The task is to find which of 11 crystals that contain arsenic has a minimum direct gap of 2.225 eV, within 0.080 eV. The minimum direct gap is calculated for one candidate at a time with r2SCAN+rVV10 in VASP.

Values of mean nearest-neighbour distance for each candidate, from earlier calculations, are listed below.

| candidate | mean nearest-neighbour distance (Å) |
|---|---|
| In3AsP2 (P3m1) | 2.5613 |
| TiCoAs (half-Heusler) | 2.4066 |
| ScInAsCl (R3m) | 2.6223 |
| TiAsCl (P3m1) | 2.5063 |
| BiAsTe2S (R3m) | 2.8820 |
| Al2SbAs (R3m) | 2.5134 |
| InAs (wurtzite) | 2.6332 |
| As2O3 (Fd-3m) | 1.8065 |
| AlGa2As3 (P3m1) | 2.4471 |
| In4SbAsP2 (Pmm2) | 2.6168 |
| Pb4As2Te2S5 (R-3m) | 2.8796 |

Among crystals that contain arsenic, a larger mean nearest-neighbour distance has mostly been found together with a smaller minimum direct gap in earlier results. This trend is used to select candidates. TiAsCl is calculated first and gives 1.171 eV. Since the value is below the target, TiCoAs is chosen next for its smaller mean nearest-neighbour distance of 2.4066 Å. It yields 2.223 eV. This is the required crystal. The search is complete after two runs.